**Finding the share of Ru replaced by Os that sets the Debye temperature of RuP2 (Pnnm)**

At which share of Ru replaced by Os does the Debye temperature of RuP2 (Pnnm) reach 615 K, within 5 K? We answer this with PBEsol calculations in the unnamed code. The search is limited to 0, 25, 50, 75 and 100 %. Runs at other settings are not possible.

At 100 %, the first run gives 558 K. The first run used an end setting and gave a value that was too low. Only settings on one side remain. The next is 50 %, which gives 598 K. From the last two runs, a straight line hits the target at roughly 29 %. At 25 %, the closest setting, the result is 624 K. We found no setting within the tolerance. The target of 615 K lies between the values for 25 % and 50 %. Of these, 25 % is closer, at 624 K. Interpolating between the two gives roughly 34 %.